The density of crystals of the NiAs type that contain nitrogen and a search for a chosen value

My aim was to find a crystal among 10 crystals of the NiAs type that contain nitrogen with a density of 16.334 g/cm³, allowing a deviation of 0.400 g/cm³. Each candidate was calculated separately with PET-MAD-S 1.6 in UPET 0.3.1. For every candidate the mean atomic mass was known beforehand, as shown in the table.

\begin{tabular}{lr}
\hline
candidate & mean atomic mass (u) \\
\hline
WN & 98.92 \\
YN & 51.46 \\
NbN & 53.46 \\
TaN & 97.48 \\
MoN & 54.98 \\
GaN & 41.87 \\
AlN & 20.49 \\
TcN & 55.50 \\
VN & 32.47 \\
InN & 64.41 \\
\hline
\end{tabular}

Since earlier results for crystals of the NiAs type that contain nitrogen show that a higher mean atomic mass mostly means a higher density, I used the mean atomic mass to decide where to look next.

The first candidate I calculated was AlN, and its density came out as 4.062 g/cm³. Since the result was below the target, I moved to a higher mean atomic mass and tried WN (98.92 u), which gave 16.384 g/cm³. That meets the target of 16.334 g/cm³ within the tolerance, so this is the crystal I wanted, found after two runs.